We look for the biaxial strain in the (0001) plane that brings the volume per atom of MoN (P6_3/mmc) to 10.10 Å³, to within 0.03 Å³, calculating with PBEsol in GPAW. Only the settings -2, -1, 0, +1 and +2 % were available for the calculations.

The search begins at +1 %, with a result of 9.93 Å³. The value so far is too low. Since stretching a crystal usually gives it more volume, the next setting should lie on the side that corrects this, so we try +2 %, which gives 10.08 Å³. Since the result now agrees with the target within the tolerance, no further runs are needed.